## Exercise: finding a wanted density among crystals of space group P4/mmm

Problem: which of 15 crystals of space group P4/mmm has a density of 4.56 g/cm³, within 0.20 g/cm³? We calculate the density one candidate at a time, with PBE in the unnamed plane-wave code. The following table lists the mean atomic mass of each candidate, which is known beforehand.

| candidate | mean atomic mass (u) |
|---|---|
| EuAlIr | 123.7 |
| Zn2N | 48.3 |
| CrMo3Ge8 | 76.7 |
| InPtB4 | 58.9 |
| GaIn5P6 | 69.1 |
| Ti2Si3 | 36.0 |
| SbTeS | 93.8 |
| Al6CoRu5 | 60.5 |
| Si2B3 | 17.7 |
| Ba2SeS | 96.4 |
| TiMoSi6 | 39.0 |
| PdGe4 | 79.4 |
| BaS | 84.7 |
| SiSeF2 | 36.3 |
| ZnCd3Te4 | 114.1 |

For crystals of space group P4/mmm, earlier results link the mean atomic mass to the density. A higher mean atomic mass mostly comes with a higher density. The search follows this trend. First we take Al6CoRu5. Its density is 7.56 g/cm³. The last result lies above the target. We pick Ti2Si3, since its mean atomic mass of 36.0 u is lower. Its result is 2.14 g/cm³. The linear estimate gives a mean atomic mass of 46.9 u. The best match left is Zn2N, at 48.3 u. The calculation gives 6.25 g/cm³. A straight line through the last two results puts the target at a mean atomic mass of about 43.2 u. Of the remaining crystals, TiMoSi6 comes nearest, with 39.0 u. It gives 4.58 g/cm³. The result agrees with the target 4.56 g/cm³ within the tolerance. The search ends with this crystal after four runs.